For Li2O (antifluorite), we look for the strain along [111] under uniaxial stress that gives a volume per atom of 8.081 Å³, accepting a deviation of 0.010 Å³. The runs are done with Quantum ESPRESSO at the PBEsol level. In this protocol, the allowed settings are fixed to 0, +1.5, +3 and +4.5 %. Intermediate settings cannot be run.

Run 1 is made at 0 %. Result: 8.018 Å³.

Known from physics: stretching a crystal usually gives it more volume. With the current value too low, the search moves to +1.5 % and obtains 8.085 Å³.

The target is reached within the tolerance after two runs, and the search is complete.